# Search for the share of O replaced by N that gives Cs2BiSbO4 (C2) the wanted gap between filled and empty levels

The aim is to find the share of O replaced by N at which Cs2BiSbO4 (C2) has a gap between filled and empty levels of 0.12 eV (within 0.10 eV), using PBE calculations carried out with Quantum ESPRESSO. At 0, 6.25, 12.5 and 25 %, and at no other setting, runs could be performed.

Starting at 12.5 %, the calculation yields 0.42 eV. A second run at 0 % is needed, since the first value lies above the target and says nothing about the direction. It returns 2.30 eV. Reversing direction after the last step, the calculation at 25 % gives 0.06 eV. This lies within the tolerance, so the search ends here.